**Finding a crystal with a given defect formation energy among point defects in crystals that contain niobium**

We now ask which of 8 point defects in crystals that contain niobium has a defect formation energy of 0.74 eV, within 0.10 eV, calculating the defect formation energy for one candidate at a time with r2SCAN in VASP. Before starting, we list the maximum shift of a host atom of each candidate, which is known from earlier calculations.

```
candidate  crystal structure                                              defect  max. shift of a host atom (Å)
NbAlWC                P6_3mc                  Al-on-W antisite, cell of 32 atoms                           0.03
Ba2TiNbO6             P4/mmm          O vacancy (next to 2 Ti), cell of 29 atoms                           0.13
NbSi2                 P6_222                        Si vacancy, cell of 26 atoms                           0.10
Ti5Nb3Si8               Cmmm          Ti vacancy (site 3 of 3), cell of 31 atoms                           0.19
Ta2NbIr              Heusler                        Ta vacancy, cell of 31 atoms                           0.08
K2TaNbO6               Fm-3m                 Ta-on-Nb antisite, cell of 40 atoms                           0.00
Ta2Nb2CN3               P3m1  Ta vacancy (next to 3 C and 3 N), cell of 31 atoms                           0.14
Nb2MoSi6                C222                        Mo vacancy, cell of 35 atoms                           0.13
```

Within point defects in crystals that contain niobium, earlier results show that a higher defect formation energy is mostly found together with a larger maximum shift of a host atom, and we let this guide the choice.

Beginning with the Mo vacancy in Nb2MoSi6, we find a defect formation energy of 3.71 eV. Since the result is too high, the Al-on-W antisite in NbAlWC comes next. Its maximum shift of a host atom of 0.03 Å is smaller. The calculation gives 0.62 eV. Since the value is too low, the search turns to a larger maximum shift of a host atom, choosing the Ta vacancy in Ta2NbIr (0.08 Å). It gives 3.53 eV. At this point the search can go no further. The rule we have followed, together with what the calculations have shown, puts the maximum shift of a host atom of the wanted crystal somewhere between 0.03 Å and 0.08 Å, yet none of the remaining candidates lies there. Of everything computed in the three runs, the value for the Al-on-W antisite in NbAlWC came closest, at 0.62 eV.